The target is a phonon-limited electron mobility at 300 K normal to the strained plane of 11440.64 cm²/(V s) ± 100.00 cm²/(V s) for GaAs (zinc blende). The biaxial strain in the (110) plane is varied and each setting is evaluated with r2SCAN in VASP 6.6.1. Mobilities combine HSE06 bands (VASP) with GGA electron–phonon couplings (Quantum ESPRESSO). Calculations are available only at the following settings: -1, 0, +1 and +2 %.

The first run, at 0 %, gives 9312.71 cm²/(V s). Too low. To determine the trend, a second run is made at +2 %, yielding 11424.71 cm²/(V s). This lies within the tolerance, and the search ends.